I look for a band gap of 2.33 eV, within 0.09 eV, among 11 crystals of space group I-4. The calculations are done with PBE+D3(BJ) in GPAW, one crystal at a time. The crystal structures had been relaxed beforehand with a different method, PBE.

I already know the mean atomic mass of all candidates. Here it is:

| candidate | mean atomic mass (u) |
|---|---|
| Al2GaBN4 | 24 |
| AlGaCdS4 | 48 |
| Cu2ZnSnSe4 | 78 |
| Au2GePbSe4 | 124 |
| Be2SiGeAs4 | 52 |
| Ga2CdS4 | 54 |
| Ag2GePbSe4 | 101 |
| ZnCdBi4S8 | 91 |
| K2ZnSiSe4 | 61 |
| Cu2GePbSe4 | 90 |
| K2CdSiSe4 | 67 |

Earlier results for crystals of space group I-4 show that those with a higher mean atomic mass mostly have a smaller band gap. I use this to guide my choice.

The first candidate is Cu2GePbSe4. It gives 0.00 eV.

Too low, then. I move to Al2GaBN4, whose mean atomic mass is lower at 24 u, and get 3.12 eV.

From a linear estimate based on the last two results, the target should lie near a mean atomic mass of 41 u. The closest remaining candidate is AlGaCdS4 (48 u). It gives 2.33 eV.

The result lies within the tolerance of the target, which makes this the crystal I wanted.